Maximum zone-centre phonon frequency without LO shift screening of crystals that contain sodium against a target value

This section searches 14 crystals that contain sodium for one with a maximum zone-centre phonon frequency without LO shift of 753.80 cm⁻¹ within 30.00 cm⁻¹. Each candidate's maximum zone-centre phonon frequency without LO shift is calculated in turn with MACE-MPA-0, using MACE 0.3.16. Earlier calculations give the following values of bulk modulus for the candidates.

```
candidate          structure  bulk modulus (GPa)
NaScTa2O6              Fm-3m              207.15
NaLiAl2Se4            C222_1               28.36
KNa2AgO2                I4mm               33.94
Na2TaNbO6              Fm-3m              182.55
Na5Au3O4              I4/mmm               52.81
NaLiV2Se4               P2/m               43.26
NaLiTa2O6               Pmm2              144.90
NaLaHf2O6               Cmmm              158.82
NaMnF3      cubic perovskite               62.47
Na5InGe2              P2_1/m               18.73
NaAgGeO3                Pmm2               56.09
NaTaNbAgO6                R3               77.38
CsNaCd8Sb6              Pmmm               20.74
NaSrGa6               P4/mmm               34.72
```

Among crystals that contain sodium, a higher bulk modulus has mostly gone with a higher maximum zone-centre phonon frequency without LO shift in earlier results. This trend is used to choose which candidate to try. The first candidate is NaScTa2O6, whose maximum zone-centre phonon frequency without LO shift comes out at 885.87 cm⁻¹. This is too high, so a crystal with a lower bulk modulus comes next: NaLaHf2O6, whose bulk modulus is 158.82 GPa. It gives 770.57 cm⁻¹. This crystal is therefore the one being looked for.